Finding the pressure that gives MoC (P6_3/mmc) the wanted lattice parameter a

Goal: find the pressure at which MoC (P6_3/mmc) has a lattice parameter a of 2.8627 Å, give or take 0.0020 Å. Method: HISS in the unnamed plane-wave code. Calculations were possible at 0, 4, 8 and 12 GPa, and at no other settings.

Starting point 0 GPa, result 2.8791 Å.

Pressure usually shortens the lattice parameters. Given that the value is too high, 8 GPa is the sensible next setting, and it gives 2.8588 Å.

Since the target falls between 0 GPa and 8 GPa, I tried 4 GPa in between and got 2.8687 Å.

This search ends without a match. The target, 2.8627 Å, falls between the results for the neighbouring settings 4 GPa and 8 GPa, and neither is close enough. 8 GPa comes nearest, with 2.8588 Å. A linear estimate puts the target at roughly 6.4 GPa.